Dependence of the elastic constant C12 of PbTiO3 (P4mm) on the pressure

This section describes how I searched for the pressure at which the elastic constant C12 of PbTiO3 (P4mm) equals 127 GPa within 4 GPa, with calculations at the PBEsol level in VASP. Only 0, 5, 10 and 20 GPa can be used as settings.

Starting at 0 GPa, I obtain 104 GPa. The value from the first run, taken at an end of the range, was too low. The settings left to try all lie on the same side of it. Of these, 10 GPa is next, with a result of 147 GPa.

A straight line through the last two runs reaches the target at about 5.3 GPa. The nearest available setting is 5 GPa, which gives 128 GPa. This is within the tolerance of the target, so I stopped the search here.